Using VASP with HSE06, we search for the number of layers giving InCuTe2 (P-4m2) an electron affinity of 3.776 eV, within 0.020 eV. All crystal structures used here come from an earlier relaxation with PBE+D3(BJ). The available settings are 1, 2, 3 and 5 layers, and runs are limited to these.

Starting at 1 layer, the calculation yields 3.395 eV.

Since the opening run used a limiting setting and its value was too low, only one side is left to try. Running 3 layers next gives 3.762 eV.

Since this falls within the tolerance, no further run is needed.